# A target static permittivity among crystals that contain carbon

The search covers 14 crystals that contain carbon. Target: a static permittivity of 12.65, within 0.50. Each candidate is calculated in turn, with PBEsol in VASP. The minimum direct gap of every candidate is known from earlier calculations. It is listed below.

```
candidate    structure  minimum direct gap (eV)
SiSnC2           P-4m2                    2.010
Si2SnC3          I-4m2                    1.630
BaCO3             Pnma                    4.379
CsLuC2O6          C2/c                    4.580
LiGaC         P6_3/mmc                    1.707
ZnCN2             R-3m                    3.245
CaC2            I4/mmm                    2.167
SiC        zinc blende                    4.443
CaCdC2O6           R-3                    4.336
ZnCN2            I-42d                    3.856
MgC2            I4/mmm                    3.308
SiCO4           I4_1md                    4.891
SiCO4           C222_1                    6.438
BaCaC2O6          R-3m                    4.175
```

Among crystals that contain carbon, a larger minimum direct gap mostly goes with a lower static permittivity. Earlier results show this. The choice of candidate follows it.

The first candidate is CsLuC2O6. Its static permittivity comes out at 8.07. The value lies below the target. A candidate with a smaller minimum direct gap is needed. BaCO3, at 4.379 eV, gives 7.97. The rule of thumb fails for BaCO3. The result moved away from the target. The minimum direct gap is only a partial guide. Being too low, this calls for a candidate with a minimum direct gap that is smaller. CaCdC2O6, at 4.336 eV, gives 9.35. The result falls short of the target. So the search moves to a smaller minimum direct gap, picking BaCaC2O6 (4.175 eV). The result is 12.26. This crystal fits the requirement. No further candidates are needed.